Screening crystals of three elements for a target minimum direct gap

The task in this entry is to find, among 9 crystals of three elements, one whose minimum direct gap is 5.5 eV within 0.1 eV. Each candidate is calculated separately with HSE06 in the unnamed code.

Known beforehand is the mean atomic mass of each candidate. It is listed here.

| candidate | mean atomic mass (u) |
|---|---|
| Pb2TeSe (C2/m) | 155 |
| TaAgO3 (cubic perovskite) | 67 |
| SrGeO3 (cubic perovskite) | 42 |
| KTaO3 (cubic perovskite) | 54 |
| GaHO2 (Pnma) | 26 |
| Zn3HgS4 (P3m1) | 66 |
| Bi2SeO2 (I4/mmm) | 106 |
| CdHgS2 (R3m) | 94 |
| AlInAs2 (P3m1) | 73 |

The choice is guided by a trend seen earlier for crystals of three elements. Where the mean atomic mass is higher, the minimum direct gap is mostly smaller.

For Pb2TeSe, the first candidate, the result is 1.0 eV. That is too low, so I turn to a crystal with a lower mean atomic mass: SrGeO3, whose mean atomic mass is 42 u. It gives 2.8 eV. Too low. I therefore pick GaHO2, whose mean atomic mass is lower at 26 u, and obtain 5.5 eV. This crystal fits 5.5 eV, and it ends the search after three runs.